# Finding the shear strain between [110] and [001] that gives InP (zinc blende) a chosen band gap

This section finds the shear strain between [110] and [001] at which InP (zinc blende) has a band gap of 1.176 eV, within 0.007 eV. The runs use HSE03 in VASP. The structures used here come from an earlier relaxation with PBEsol. Runs are available only at 0, +1.2, +2.4 and +3.6 %.

The first run, at 0 %, gives 1.319 eV. Too high a result at the end of the range leaves only one direction open. The first run gave such a result. The next run therefore uses +2.4 %. It yields 1.227 eV. A straight line through the last two points crosses the target at about +3.7 %. The run at +3.6 %, the nearest setting, gives 1.173 eV. This meets the target of 1.176 eV within the tolerance. The search is complete.